### Determination of the biaxial strain in the (10-10) plane at which SrHfCu10 (P6/mmm) attains a specified strain normal to the plane

At which biaxial strain in the (10-10) plane does the strain normal to the plane of SrHfCu10 (P6/mmm) come to −0.975 %, to within 0.200 %? This is answered here by LDA calculations using SIESTA 5.4.2. No settings other than -1.5, -0.75, +0.75 and +1.5 % are available for runs.

At −1.5 %, a value of 1.490 % is obtained. A value that is too high has been obtained up to this point. Given that a crystal that is stretched in a plane usually gets thinner across it, the next run is made at +0.75 %. The result is −0.916 %. With this result inside the tolerance, the search is complete after two runs.